The question was which of 11 crystals of space group R3 comes to a shear modulus of 41.03 GPa, within 4.00 GPa. I calculated the shear modulus one candidate at a time with r2SCAN in the unnamed plane-wave code. The following table gives the mean nearest-neighbour distance of all the candidates, as found in earlier calculations.

\begin{tabular}{lr}
\hline
candidate & mean nearest-neighbour distance (Å) \\
\hline
ScAl3O6 & 1.8826 \\
Cd6Se5S & 2.6104 \\
Si11Ge & 2.3549 \\
Na2TaNbO6 & 2.0049 \\
Y3Au3Se4S2 & 2.6219 \\
YScGa2O6 & 2.0112 \\
HfZn2SiO6 & 1.8594 \\
Mg6Se5S & 2.5249 \\
ScFeBi2O6 & 2.0528 \\
LiTaNbAgO6 & 1.9706 \\
TaNbAg2O6 & 2.0111 \\
\hline
\end{tabular}

Since earlier results for crystals of space group R3 show that a larger mean nearest-neighbour distance mostly comes with a lower shear modulus, I let this guide the choice.

The first candidate was LiTaNbAgO6, with a shear modulus of 53.63 GPa.

Since the result was above the target, I moved to ScFeBi2O6, with a larger mean nearest-neighbour distance of 2.0528 Å, and got 38.72 GPa.

This is therefore the crystal the search was meant to find, reached after two runs.